Using LDA in VASP, we search for the strain along [0001] under uniaxial stress that gives Ge3Sn (P3m1) a uniaxial stress of 1.524 GPa, within 0.300 GPa. Only the settings -2.4, -1.2, +1.2 and +2.4 % were available for the calculations.

At -1.2 %, the first calculation gives -1.432 GPa. The value so far is too low. Since more stretching needs more tensile stress, the next setting should lie on the side that corrects this, so we try +1.2 %, which gives 1.478 GPa. Since the result now agrees with the target within the tolerance, no further runs are needed.